For Fe7Ni (Im-3m), we searched for the biaxial strain in the (111) plane yielding a volume per atom of 11.963 Å³ within 0.030 Å³, with each run calculated at the PBE level in GPAW. Runs can be carried out only at -1.6, -0.8, 0, +0.8 and +1.6 %, with no intermediate settings.

At 0 %, the initial run returns 11.690 Å³.

It is known that stretching a crystal usually gives it more volume. As the value reached so far is too low, the search moves to the side this points to, where +1.6 % gives 11.975 Å³. The result lies close enough to 11.963 Å³ to fall within the tolerance, and no further runs are needed.